Using the unnamed code with rVV10, we search for the share of S replaced by Te giving WS2 (P6_3/mmc) a mean nearest-neighbour distance of 2.602 Å, within 0.010 Å. We can run at 0, 37.5, 62.5, 75 and 100 % only.

Starting at 100 %, the calculation yields 2.768 Å. Since the opening run used a limiting setting and its value was too high, only one side is left to try. Running 62.5 % next gives 2.573 Å. Next comes 75 %, between 62.5 % and 100 %, where the target lies. It gives 2.604 Å. This lies within the tolerance of the target, so the search ends after three runs.